# Matching a wanted density within crystals of the CsCl type

The goal is a crystal with a density of 14.2 g/cm³. A deviation of up to 0.3 g/cm³ is accepted. There are 11 crystals of the CsCl type to choose from. We calculate them one by one with r2SCAN+D4 in VASP.

We already know the mean atomic mass of every candidate. The values are listed here.

| candidate | mean atomic mass (u) |
|---|---|
| LiGd | 82.1 |
| MgAu | 110.6 |
| LiAg | 57.4 |
| LiCl | 21.2 |
| SrMg | 56.0 |
| KCl | 37.3 |
| CaCd | 76.2 |
| CaTl | 122.2 |
| KBr | 59.5 |
| MgAg | 66.1 |
| ZnAu | 131.2 |

Earlier results for crystals of the CsCl type show that those with a higher mean atomic mass mostly have a higher density. This guides the choice of candidate. We start with CaTl. The calculated density is 7.1 g/cm³. This is too low. So a crystal with a higher mean atomic mass is next: ZnAu, with a mean atomic mass of 131.2 u. It gives 14.1 g/cm³. This crystal meets the target of 14.2 g/cm³. No more candidates need testing.